This entry searches 10 crystals of space group Fm-3m that contain hydrogen for one with a density of 5.890 g/cm³, within 0.100 g/cm³. Candidates are calculated one by one with PET-MAD-S 1.6 in UPET 0.3.1.

The mean atomic mass of each candidate is already known:

```
candidate  mean atomic mass (u)
Ca2OsH6                   30.71
Na2ZnHgH6                 31.80
Rb2MgZnH6                 26.67
Rb2GaAuH6                 44.37
MgZnTl2H6                 50.45
K2PtH6                    31.04
Cs2CdPbH6                 59.15
Cs2CdHgH6                 58.49
Cs2RbBiH6                 56.63
Rb2KScH6                  26.10
```

Trend for crystals of space group Fm-3m that contain hydrogen: higher mean atomic mass, mostly higher density. Used to guide the search. Run 1 is Rb2MgZnH6. Its density comes out as 3.438 g/cm³. The result is below the target. MgZnTl2H6 has a higher mean atomic mass (50.45 u) and is tried next. It gives 6.807 g/cm³. Linear estimate: a mean atomic mass of about 43.98 u. Nearest remaining candidate: Rb2GaAuH6, with 44.37 u. Result: 5.855 g/cm³. This crystal meets the target. Done.